# Determination of the strain along [1-100] under uniaxial stress at which W3Te4Se2 (P3m1) attains a specified minimum direct gap

The minimum direct gap of W3Te4Se2 (P3m1) is to be brought to 0.35 eV, within 0.01 eV, by adjusting the strain along [1-100] under uniaxial stress. Each run is an SCAN calculation in VASP 6.6.1. Structural relaxation had been carried out earlier with r2SCAN+rVV10. Runs can be performed only at -1.6, -0.8, 0, +0.8 and +1.6 %.

The search begins at −0.8 %, which gives 0.39 eV. The result lies above the target. To learn which way to go, a second calculation is made at 0 %, giving 0.35 eV. This falls within the tolerance of the target, so the search ends.